# Al2InN3 (Cc): adjusting biaxial strain in the (010) plane to reach a set band gap

To find the biaxial strain in the (010) plane at which the band gap of Al2InN3 (Cc) comes to 2.026 eV within 0.007 eV, we ran PBEsol calculations in ABINIT 10.8.3. The possible settings were -1.5, -0.75, 0, +0.75 and +1.5 %, and runs were restricted to these.

At 0 %, the first calculation gave 2.044 eV. Because the value was too high and one run gave no direction, we made a second run at −0.75 %. It came out at 2.075 eV. A straight line through the last two runs reached the target at about +0.44 %. The nearest available setting was +0.75 %, which gave 2.010 eV. Results for 0 % and +0.75 %, two neighbouring settings, enclosed the target of 2.026 eV. Both lay outside the tolerance, so the search stopped without a match. Of the two, +0.75 % was closer with 2.010 eV, and a linear estimate put the target at about +0.40 %.